# Identification of a crystal with a specified band gap among crystals of three elements

Calculations with r2SCAN in GPAW 26.7.0 were run one candidate at a time to find which of 12 crystals of three elements gives a band gap of 4.366 eV within 0.200 eV. Before these calculations, all structures were relaxed with PBEsol. Known values of the mean atomic mass for the candidates are tabulated below.

```
candidate         structure  mean atomic mass (u)
TiWSi2               Pmc2_1                  72.0
NaYS2                  R-3m                  44.0
RbLaO2                 R-3m                  64.1
Sc2GaN3              I4/mmm                  33.6
LiCdF3     cubic perovskite                  35.3
LiAlH4                P-43m                   6.3
VCrSi2                 P2_1                  39.8
LiNbO3                 P4mm                  29.6
YAlO3                  P3m1                  32.8
LiZnAs         half-Heusler                  49.1
FeOs2Sn             Heusler                 138.8
NiPtMo                 Imm2                 116.6
```

Earlier results for crystals of three elements showed that those with a higher mean atomic mass mostly had a smaller band gap. This trend was used to choose the next candidate.

A first calculation for LiCdF3 returned 3.139 eV. To bring the value up, a lower mean atomic mass was needed. LiAlH4, at 6.3 u, was calculated and returned 4.442 eV. This crystal matched the requirement, and the search ended after two runs.